Which of 8 crystals that contain silicon has a shear modulus of 51 GPa, within 3 GPa, is examined here with PBE+D3(BJ) in CP2K 2026.2, the shear modulus being calculated for one candidate at a time.

Earlier calculations provide the mean nearest-neighbour distance for each candidate, as summarized below.

| candidate | mean nearest-neighbour distance (Å) |
|---|---|
| SiGe9 (I-4m2) | 2.458 |
| BaAlSi (P-6m2) | 2.833 |
| Ba3Si2 (P4_32_12) | 2.999 |
| ZnSiN2 (R3m) | 1.780 |
| ZnSiN2 (P3m1) | 1.781 |
| BaSi2 (P6/mmm) | 2.722 |
| SiGeO4 (C222_1) | 1.658 |
| Ba3Si (P6_3/mcm) | 3.220 |

Among crystals that contain silicon, a larger mean nearest-neighbour distance has been found in earlier results to go mostly with a lower shear modulus, and the selection was guided accordingly.

1. For BaAlSi, the first crystal calculated, the shear modulus comes out as 41 GPa.
2. To raise the result, a crystal with a smaller mean nearest-neighbour distance is selected: BaSi2 (2.722 Å). Its calculation yields 22 GPa.
3. Contrary to expectation, the calculation of BaSi2 moves the result away from the target. The mean nearest-neighbour distance is thus not all that counts, and the search is continued. To raise the result, a crystal with a smaller mean nearest-neighbour distance is selected: SiGe9 (2.458 Å). Its calculation yields 50 GPa.

The target of 51 GPa is reached within the tolerance, and the search was completed after three runs with this crystal.